**Biaxial strain in the (11-20) plane required for a target band gap in CaClF (P6_3/mmc)**

This search finds the biaxial strain in the (11-20) plane for which CaClF (P6_3/mmc) reaches a band gap of 7.181 eV, with a tolerance of 0.006 eV. Runs use HSE06@PBE in GPAW. Geometries come from an earlier relaxation with PBE. The available settings are limited to -1, 0, +1 and +2 %. No other values can be run.

The first run, at 0 %, gives 7.166 eV. The first value was too low. A run at +2 %, made to find the direction, gives 7.093 eV. Wrong direction. A run at −1 %, on the other side, gives 7.194 eV. Look at −1 % and 0 %. No other setting lies between them. The target of 7.181 eV falls between their results. But both results miss the tolerance. So the search ends with −1 % as the closest, at 7.194 eV. Drawing a straight line between the two results gives about −0.5 %.